Selecting from crystals that contain caesium by minimum direct gap

We search 9 crystals that contain caesium for a minimum direct gap of 5.705 eV, within 0.100 eV, calculating one candidate at a time with r2SCAN+D4 in VASP 6.6.1. Before these calculations, the structures were relaxed with PBE, which is not the method used for the values themselves. The mean atomic mass is already known for every candidate and is listed below:

| candidate | structure | mean atomic mass (u) |
|---|---|---|
| Cs3Rb2Cl5 | P4/mmm | 75 |
| Cs3Na2Cl5 | P4/mmm | 62 |
| Cs3K2Cl5 | P4/mmm | 65 |
| Cs6Cl4O | R-3c | 87 |
| Cs3Ag2Cl5 | P4/mmm | 79 |
| Cs6Br4O | R-3c | 103 |
| Cs6I4O | R-3c | 120 |
| CsAu | CsCl type | 165 |
| Cs3Tl2Cl5 | P4/mmm | 98 |

Within crystals that contain caesium, those with a higher mean atomic mass have in earlier results mostly shown a smaller minimum direct gap, so the mean atomic mass serves as a guide when choosing among the candidates.

The first candidate is Cs3Tl2Cl5, whose minimum direct gap comes out at 4.212 eV. The value is too low. A lower mean atomic mass should help, so we take Cs3K2Cl5, whose mean atomic mass is 65 u, and obtain 5.685 eV. This crystal satisfies the target of 5.705 eV, which ends the search.